We ask at which share of P replaced by As the volume per atom of GaP (zinc blende) reaches 22.23 Å³, within 0.10 Å³. PBE calculations in VASP answer this. Calculations are available only at 0, 25, 50, 75 and 100 %.

We start at 75 %. This gives 22.96 Å³.

The value lies above the target. A second run, at 50 %, gives 22.23 Å³ and shows the direction. The target is reached within the tolerance. In total, two runs were made.